The question is at which biaxial strain in the (001) plane the volume per atom of SrPSe3 (P2_1/c) reaches 27.438 Å³, within 0.050 Å³. Calculations with PET-MAD-S 1.6 in UPET answer it. The calculations cover only the settings -1.5, -0.75, 0, +0.75 and +1.5 %.

Starting at 0 %, the value is 27.340 Å³. The next run uses +1.5 % and gives 27.782 Å³. This choice follows from the last result, which was too low, and from the fact that stretching a crystal usually gives it more volume. The target lies between the results at 0 % and +1.5 %. So the next run is at +0.75 %, between the two. It gives 27.566 Å³. Between 0 % and +0.75 % there is no further setting. The target of 27.438 Å³ falls between their results, but neither lies within the tolerance. So the search stops here. The closer one is 0 %, giving 27.340 Å³. A linear estimate places the target at about +0.33 %.